Which of 8 crystals that contain nitrogen has a density of states near the Fermi level of 0.43 states/eV per atom, within 0.01 states/eV per atom? The density of states near the Fermi level is determined for one candidate at a time with VASP 6.6.1 using SOGGA11.

For each of the candidates, the mean nearest-neighbour distance has already been calculated in earlier work, and these values are collected in the table below.

\begin{tabular}{lrr}
\hline
candidate & structure & mean nearest-neighbour distance (Å) \\
\hline
W3MoN4 & P-6m2 & 2.172 \\
TaN & rock salt & 2.200 \\
Ti3MoN4 & P-6m2 & 2.131 \\
Ti2N & I4\_1/amd & 2.055 \\
V3MoN4 & P-6m2 & 2.088 \\
Ta3MoN4 & P-6m2 & 2.208 \\
HfN & NiAs type & 2.264 \\
HfN & rock salt & 2.261 \\
\hline
\end{tabular}

For crystals that contain nitrogen, earlier results show that the mean nearest-neighbour distance and the density of states near the Fermi level mostly move in opposite directions, with a larger mean nearest-neighbour distance usually coinciding with a lower density of states near the Fermi level, and the search made use of this.

1. The first calculation, for V3MoN4, returns 0.34 states/eV per atom.
2. Since the target is undershot, the next candidate is Ti2N, whose mean nearest-neighbour distance is smaller at 2.055 Å, and it returns 0.43 states/eV per atom.

As this result meets the target within the tolerance, this crystal is the one being looked for, and the search was complete after two runs.